## Which of the crystals of four elements has the wanted density?

The task is to find which of 8 crystals of four elements has a density of 4.91 g/cm³, within 0.10 g/cm³. For this, the density of one candidate after another is calculated with PBE, using the unnamed plane-wave code.

For all candidates, the mean atomic mass is known in advance. It is given in the table below.

| candidate | mean atomic mass (u) |
|---|---|
| Si3Bi2TeSe2 (I4/mmm) | 98.5 |
| CaTiOs2Br2 (P4mm) | 104.7 |
| ScGaTeSe2 (P4/mmm) | 80.0 |
| ScGaTeSe2 (P-6m2) | 80.0 |
| Cs2NaBiF6 (Fm-3m) | 61.2 |
| YTiGeAs3 (R3) | 72.4 |
| ZnCd3Se2S2 (Fmm2) | 78.1 |
| MgAlPS4 (I-4) | 30.1 |

Earlier results for crystals of four elements show that those with a higher mean atomic mass mostly have a higher density. This is used to guide the choice of the next candidate. A value of 2.17 g/cm³ is obtained for MgAlPS4, the first candidate. A higher mean atomic mass should bring the value up, so YTiGeAs3 is chosen, with 72.4 u. Its result is 5.42 g/cm³. By a linear estimate through the last two points, a mean atomic mass of about 65.8 u would be needed. Of the candidates not yet calculated, Cs2NaBiF6 comes nearest, at 61.2 u, and its result is 4.97 g/cm³. This result lies within the tolerance, and the search among the crystals is stopped here after three runs.